At what pressure does Mg2TiO4 (spinel) have a change in volume per atom of -4.25 %, within 0.20 %? This is determined by calculation, using PBEsol in the unnamed code. Runs are limited to 2.5, 5, 7.5 and 10 GPa, and no intermediate settings are available.

The first run, at 10 GPa, gives -5.41 %.

The initial run was made at a limit of the range, and its value is below the target. With only one side left to explore, the next run is 7.5 GPa. The result is -4.19 %. That is close enough to the target, and the search stops at this point.